Using VASP 6.6.1 with r2SCAN, the search determines the strain along [0001] under uniaxial stress at which the band gap of YSc2In2N5 (R3m) equals 1.470 eV, within a tolerance of 0.007 eV. Runs are possible only at the following settings: 0, +0.75, +1.5 and +2.25 %.

The initial run is made at +0.75 % and returns 1.562 eV. Because the result is too high and one run cannot tell which way to go, 0 % is tried as a second setting, giving 1.610 eV. Drawing a straight line through the two most recent results puts the target near +2.19 %, so the next run uses the closest available setting, +2.25 %, and obtains 1.465 eV. This result lies within the tolerance around the target of 1.470 eV, so the search stops here after three runs.